## Selecting from crystals that contain aluminium by degree of spin polarisation near the Fermi level

Which of 9 crystals that contain aluminium has a degree of spin polarisation near the Fermi level of 10.8 %, within 2.0 %? The degree of spin polarisation near the Fermi level is calculated with LDA in SIESTA, one candidate at a time. All crystal structures had first been relaxed with r2SCAN. The mean atomic mass of each candidate is already known:

\begin{tabular}{lr}
\hline
candidate & mean atomic mass (u) \\
\hline
TaAlCo2 (Heusler) & 81.4 \\
Al2Co3Ni2Cu3 (Pm) & 53.9 \\
Mn5Al4Ga (P4/mmm) & 45.2 \\
Mn6AlNi (Pm-3) & 51.9 \\
TiAlFe2 (Heusler) & 46.6 \\
Mn2AlCo4Ge (P4/mmm) & 55.7 \\
AlCoAg (half-Heusler) & 64.6 \\
Al2Ni2Cu3Pt3 (Pm) & 94.7 \\
Al2Ni2Cu3Ag3 (Pm) & 68.6 \\
\hline
\end{tabular}

Earlier results for crystals that contain aluminium show that those with a higher mean atomic mass mostly have a lower degree of spin polarisation near the Fermi level. This guides the choice here.

The first candidate is Al2Co3Ni2Cu3. Its degree of spin polarisation near the Fermi level comes out at 62.2 %. Too high. Next comes TaAlCo2, with a higher mean atomic mass of 81.4 u, giving 8.1 %. The result falls short, so the search moves to a lower mean atomic mass: Al2Ni2Cu3Ag3 (68.6 u) yields 12.0 %. That matches the target of 10.8 %, so this is the crystal sought. The search ends after three runs.